This section determines, by calculation with vdW-DF-cx in VASP, the biaxial strain in the (11-20) plane that gives MgHCl (P6_3/mmc) a band gap of 3.14 eV to within 0.01 eV. Before these calculations, the structures were relaxed with r2SCAN. At settings other than 0, +0.75, +1.5 and +2.25 %, no runs could be done.

The calculation at 0 % serves as a starting point and gives 3.21 eV.

At the outermost setting the first result exceeds the target. The remaining candidates all lie on one side of it, so +0.75 % follows, with the result 3.16 eV.

The change was in the right direction but insufficient, so the setting is moved further to +2.25 %. This gives 3.06 eV.

Between +0.75 % and +2.25 % the result passes the target. A run at the intermediate setting +1.5 % gives 3.11 eV.

Between the adjacent settings +0.75 % and +1.5 % the result passes the target of 3.14 eV without either value lying within the tolerance. The nearest result is that of +0.75 %, 3.16 eV. Interpolating linearly, the target would be reached at about +1.05 %.